Target: an effective hole mass of 1.12 mₑ for Hf2CN4 (P-3m1), within 0.01 mₑ, set by biaxial strain in the (0001) plane. Runs use HSE06 in the unnamed code. The choice of setting is restricted to 0, +1, +2 and +3 %.

The search begins at 0 %, giving 1.29 mₑ. With the first run at an extreme setting giving too high a value, the search can continue on one side only. It continues with +2 %, which gives 1.05 mₑ. A straight line through the last two runs reaches the target at about +1.4 %. The nearest available setting, +1 %, gives 1.12 mₑ. The result is within the tolerance, so the search stops here, after three runs.